**Searching crystals that contain yttrium for a chosen net spin moment per atom**

The search is for one of 11 crystals that contain yttrium with a net spin moment per atom of 1.16 μB, give or take 0.04 μB. Each candidate is calculated in turn with PBEsol in VASP. From previous calculations, the candidates have these values of volume per atom:

| candidate | volume per atom (Å³) |
|---|---|
| LaY2TiO6 (P3m1) | 12.944 |
| ErY3Ni4Sb4 (P-43m) | 20.539 |
| Y2TiCoO6 (Fm-3m) | 10.688 |
| Y2Mn2S3O3 (P-4m2) | 15.579 |
| ErYZnCd (F-43m) | 23.588 |
| YCrO3 (Pnma) | 10.745 |
| GdYPt2Bi2 (R3m) | 24.694 |
| Y2Mn2Se7 (Fd-3m) | 22.617 |
| YInCo2 (Pmma) | 17.171 |
| YInNi2O6 (R3) | 10.344 |
| YFe5 (P6/mmm) | 13.418 |

The choice is guided by a pattern seen earlier in crystals that contain yttrium. Those whose volume per atom is larger mostly have a larger net spin moment per atom.

The search begins with Y2Mn2S3O3, giving 0.71 μB. That falls short of the target, which points to a larger volume per atom. The choice is ErY3Ni4Sb4, with a volume per atom of 20.539 Å³, and it comes out at 0.23 μB. So ErY3Ni4Sb4 went the wrong way. The rule of thumb does not always hold, and the volume per atom is only part of the picture. Since the value falls short, we look for a larger volume per atom and choose ErYZnCd, with 23.588 Å³. Its result is 0.62 μB. The value lies below the target. A crystal with a larger volume per atom should help, so GdYPt2Bi2 (24.694 Å³) is next, giving 1.17 μB. This crystal fits the target of 1.16 μB, and the search ends here.